One by one, 13 crystals that contain vanadium can be calculated with LAK in VASP. The question is which of them has a degree of spin polarisation near the Fermi level of 34.3 %, within 2.0 %. The atomic positions and cell shapes were taken from PBE+D3(BJ) relaxations done beforehand.

What is known in advance is the mean atomic mass of each candidate, given in the following table.

| candidate | mean atomic mass (u) |
|---|---|
| VPtS4 (P2/m) | 62 |
| VSbAs2I2 (P-6m2) | 96 |
| TiVS4 (P-3m1) | 38 |
| VBi2SbI2 (P-6m2) | 141 |
| VPtSe4 (P2/m) | 94 |
| VMo2Se3S3 (P3m1) | 64 |
| TaVS4 (P-6m2) | 60 |
| VMoS4 (P-6m2) | 46 |
| ScVTe2Se2 (P-6m2) | 85 |
| VBiSe4 (P-6m2) | 96 |
| VWSe4 (P-6m2) | 92 |
| VMoSe2S2 (P3m1) | 61 |
| VSbAs2Br2 (P-6m2) | 80 |

Earlier results for crystals that contain vanadium show that those with a higher mean atomic mass mostly have a lower degree of spin polarisation near the Fermi level. This guides the choice of the next candidate. We begin with VMoS4. Its degree of spin polarisation near the Fermi level comes out as 53.7 %. The result lies above the target. We move to a crystal with a higher mean atomic mass, VSbAs2Br2 (80 u), and get 43.2 %. Since the result is too high, the search turns to VPtSe4, whose mean atomic mass is higher at 94 u. Its result is 48.8 %. Against the rule of thumb, VPtSe4 takes us further from the target. The mean atomic mass is evidently not the only thing that counts, and the search continues. Since the result is too high, the search turns to VSbAs2I2, whose mean atomic mass is higher at 96 u. Its result is 34.6 %. The value lies within the tolerance, which makes this crystal the answer to the search.